At which strain along [001] under uniaxial stress does the density of Co3Ni2Si10 (C2/m) reach 5.023 g/cm³, within 0.005 g/cm³? Calculations with PBEsol in the unnamed plane-wave code answer this. Only the settings -2, -1, 0, +1 and +2 % are available for the runs, so the answer has to be one of these.

The first run, at -1 %, gives 5.075 g/cm³. The value so far is too high. Since stretching a crystal usually lowers its density, the next setting to try is 0 %, which gives 5.049 g/cm³. The linear estimate from the last two runs is about +1.0 %. The closest setting we can use is +1 %, and there the result is 5.022 g/cm³. The search is therefore complete after three runs, with the result within the tolerance.